# The lattice parameter c of HfSnSe4 (P4/mmm) as a function of pressure

Our task is to find the pressure that brings the lattice parameter c of HfSnSe4 (P4/mmm) to 6.831 Å, within 0.008 Å. Each trial is a calculation with r2SCAN, run in VASP. Runs can only be made at 0, 1, 2 and 4 GPa.

A first calculation at 0 GPa gives 6.902 Å. Here the result is too high. Since pressure usually shortens the lattice parameters, we can tell where to look rather than guess. The next run uses 1 GPa, and it yields 6.855 Å. Still short of the target, we push on in the same direction. At 2 GPa the value is 6.814 Å. The settings 1 GPa and 2 GPa are neighbours, and the target of 6.831 Å lies between their results. Neither result is within the tolerance, though. The closest is 2 GPa, with 6.814 Å. A straight line between the two results reaches the target at about 1.6 GPa.